**Finding the share of N replaced by Si that gives ScAl3N4 (Pm) the wanted lattice parameter a**

Task: find the share of N replaced by Si at which the lattice parameter a of ScAl3N4 (Pm) reaches 5.08 Å, within 0.04 Å. Calculations use MACE-MPA-0 in MACE. The calculations cover 0, 6.25, 12.5 and 25 %. No other settings are available.

First run, at 12.5 %: 5.47 Å. Above target. We try 6.25 % to learn which way to move. It gives 5.25 Å. A straight line through the last two runs reaches the target at about 1.4 %. The nearest available setting is 0 %. It gives 5.11 Å. The target was 5.08 Å. This result is within the tolerance, so the search stops.